At which strain along [001] under uniaxial stress does the density of Pt6WMo2 (C2/m) reach 18.301 g/cm³, within 0.004 g/cm³? To answer this, we ran EAM calculations in LAMMPS. Runs exist for -2.4, -1.6, -0.8 and 0 % and for no other settings.

A first calculation at 0 % comes out at 18.262 g/cm³. So far the result is too low. We know that stretching a crystal usually lowers its density, so the search moves to −0.8 %. That run gives 18.299 g/cm³. That result is within the tolerance, which ends the search.